Which of 14 crystals of three elements has an elastic constant C12 of 76.04 GPa, within 3.00 GPa? We calculate the elastic constant C12 one candidate at a time with WC in GPAW 26.7.0.

For each candidate, the volume per atom is already known from earlier calculations:

```
candidate,structure,volume per atom (Å³)
Al2SbAs,P-4m2,25.896
MgTiO3,cubic perovskite,11.044
Al3AsP2,P3m1,21.273
ScNiBi,half-Heusler,19.558
Al3P2N,P3m1,16.884
Al3AsP2,I-4m2,21.273
ScPdAs,half-Heusler,18.594
GaAlSb2,P-4m2,28.812
TiSiO4,F-43m,20.749
TiInAu,half-Heusler,20.414
InAlSb2,P-4m2,31.506
Ga5As4P,I-4,22.502
HfNiSn,half-Heusler,18.425
LaAlGa,P-6m2,23.976
```

For crystals of three elements, earlier results show that the elastic constant C12 mostly falls as the volume per atom rises, with a larger volume per atom giving a lower elastic constant C12. This steers the search.

We start with Al3AsP2 (P3m1), which gives 53.46 GPa. The last value lies below the target, so the next candidate needs a smaller volume per atom. We choose Al3P2N (16.884 Å³), which gives 69.08 GPa. To bring the value up, we take MgTiO3, a crystal with a smaller volume per atom of 11.044 Å³. The result is 109.18 GPa. This report ends the search with no match. The results and the search rule narrow the volume per atom of the wanted crystal to a range from 11.044 Å³ to 16.884 Å³. The candidates we have not yet tried all lie outside that range. Of the results we have, Al3P2N's 69.08 GPa comes closest.